This part of the work searches over number of layers for AuBr (P4_2/ncm) until its band gap matches 1.45 eV to within 0.02 eV, using LDA calculations in GPAW. The crystal structures were relaxed beforehand with PBE+D3(BJ). Only 1, 2, 3 and 5 layers are open to us as settings for the runs.

We started at 2 layers and got 1.56 eV. Too high so far. To see which way the value moves, we ran a second point at 3 layers and got 1.46 eV. With that inside the tolerance, we can stop. The search used two runs altogether.